# Crystals that contain aluminium selected by minimum direct gap

This section identifies which of 10 crystals that contain aluminium has a minimum direct gap of 0.78 eV, within 0.08 eV. The minimum direct gap is calculated for one candidate at a time with WC in SIESTA. All structures had been relaxed with r2SCAN prior to the calculations reported here.

The candidates and their previously known mean atomic mass are as follows.

```
candidate           mean atomic mass (u)
Sc2AlInN4 (Cmmm)                    36.0
AlSiP (R3m)                         28.7
AlInO3 (R3c)                        38.0
GaAlN2 (P3m1)                       31.2
Al4Cu4Se7S (Imm2)                   59.2
AlGaIn2N4 (I-4)                     47.8
Al3GaIn2As3P3 (Cm)                  58.2
AlInAsP (P3m1)                      61.9
AlAsO4 (I-4)                        27.7
AlGaIn2As4 (Cm)                     78.3
```

Earlier calculations on crystals that contain aluminium indicate that mean atomic mass and minimum direct gap mostly move in opposite directions: a higher mean atomic mass usually accompanies a smaller minimum direct gap. The candidates are chosen accordingly. The search begins with AlGaIn2As4, whose minimum direct gap comes out as 0.22 eV. The value lies below the target. The search therefore moves to AlInAsP, with a lower mean atomic mass of 61.9 u, and obtains 0.83 eV. The result matches the target of 0.78 eV within the tolerance, so this is the crystal that was looked for.